Which of 14 crystals of space group P6_3/mmc that contain nickel has a maximum atomic spin moment of 6.63 μB, within 0.20 μB? Candidates are calculated one by one with PBE+U in VASP 6.6.1. Candidates and their volume per atom, from earlier calculations:

```
candidate   volume per atom (Å³)
Gd3Ni7BC                   13.50
Ba3V2NiO9                  13.35
Rb3FeNi2F9                 15.13
GdNi2Ge                    15.79
Cs3Ni2F9                   18.95
Gd2NiAs2                   21.52
K3ZnNi2F9                  14.21
Rb3Ni2F9                   16.73
K3Ni2F9                    15.21
Sr3NiIr2O9                 13.02
EuCd4Ni4                   19.05
Gd2NiP2                    19.83
Ba3Ni2MoO9                 13.47
CrGaNi2O5                  11.08
```

The choice rests on earlier results for crystals of space group P6_3/mmc that contain nickel. There, the maximum atomic spin moment is mostly larger where the volume per atom is larger.

The first candidate is K3ZnNi2F9. Its maximum atomic spin moment comes out as 1.83 μB.

To bring the value up, the next candidate has a larger volume per atom: Gd2NiP2 (19.83 Å³). It returns 6.90 μB.

A straight line through the last two results puts the target at a volume per atom of about 19.53 Å³. Closest among those left is EuCd4Ni4 (19.05 Å³), which gives 6.72 μB.

At 6.72 μB, EuCd4Ni4 is close enough to 6.63 μB. This took three runs in all.